Problem: which of 10 crystals of space group P-3m1 has a volume per atom of 29.809 Å³, within 0.700 Å³? I calculate the volume per atom with rSCAN in VASP, one candidate at a time.

The mean atomic mass of each candidate is already known and listed below.

```
candidate  mean atomic mass (u)
ZrPdTe4                     118
SiGe                         50
Gd2O3                        72
MgBe2P2                      21
ZnCd2F6                      45
HfPdTe4                     133
Sc3AuRh2                     90
GaInCu2O4                    47
Sn3TeSe2                    107
Na2PdC2                      35
```

Earlier results for crystals of space group P-3m1 show that those with a higher mean atomic mass mostly have a larger volume per atom. I use this to choose the next candidate.

I begin with Sc3AuRh2 and get a volume per atom of 17.581 Å³.

The value is too low, so the next candidate is ZrPdTe4, with a higher mean atomic mass of 118 u. It yields 29.135 Å³.

This crystal meets the requirement, and the search ends.